## The density of CdO (rock salt) as a function of share of Cd replaced by Mg

We search for the share of Cd replaced by Mg that brings the density of CdO (rock salt) to 5.93 g/cm³, with a tolerance of 0.20 g/cm³. Each run uses PET-OMAD-S in UPET. The choice of settings is limited to 0, 25, 50, 75 and 100 %.

We start at 100 % and obtain 3.57 g/cm³.

The first result, taken at an end of the range, was too low. This leaves only one direction open. Running with 50 % gives 6.06 g/cm³.

The result lies within the tolerance, and the target of 5.93 g/cm³ is met after two runs.